Goal: find, among 13 crystals that contain cadmium, a crystal with a density of states near the Fermi level of 0.808 states/eV per atom, within 0.050 states/eV per atom. We run PW91 in FLEUR on one candidate at a time. Before any of this, the crystal structures were relaxed using PBEsol.

The table below gives the mean atomic mass for all candidates, known in advance.

```
candidate,mean atomic mass (u)
CdAgO2 (R-3m),63.1
CdCu (P4mm),88.0
Mg2Cd (antifluorite),53.7
MgCdGe (I-4m2),69.8
CdAu (CsCl type),154.7
CdSnSb2 (P3m1),118.7
ZrCd2 (cubic Laves),105.3
NaCdSi (P4/nmm),54.5
NaCdO2 (R-3m),41.8
InCdAu2Sn (P-6m2),148.0
ZnCdSn2O4 (P4/mmm),59.9
Cd2BiCl (R3m),117.3
CdCuO2 (P3m1),52.0
```

So to pick the next candidate, we lean on what earlier results show for crystals that contain cadmium: those with a higher mean atomic mass mostly have a lower density of states near the Fermi level. We start with Mg2Cd, and its density of states near the Fermi level comes out at 0.490 states/eV per atom. Too low. Next is NaCdO2, whose mean atomic mass is lower at 41.8 u, and it gives 1.373 states/eV per atom. The linear estimate from the last two results says mean atomic mass should be about 49.4 u. We take CdCuO2, with 52.0 u, the closest left, and get 0.798 states/eV per atom. This crystal fits, and the search ends after three runs.